The question is this. At which strain along [100] under uniaxial stress does the band gap of Zn4Si2GeSnN8 (P1) reach 2.14 eV, within 0.01 eV? Calculations with LDA in SIESTA 5.4.2 will answer it. Before these calculations, all structures were relaxed with PBE. The choice of setting is limited. A run can be made at -3, -2, -1 and 0 % only.

The first run, at 0 %, gives 2.01 eV. The value from the first run is too low. That run used the outermost setting, so nothing lies further in that direction. We therefore turn to -2 %, and obtain 2.14 eV. The target of 2.14 eV is thus met. The search required two runs.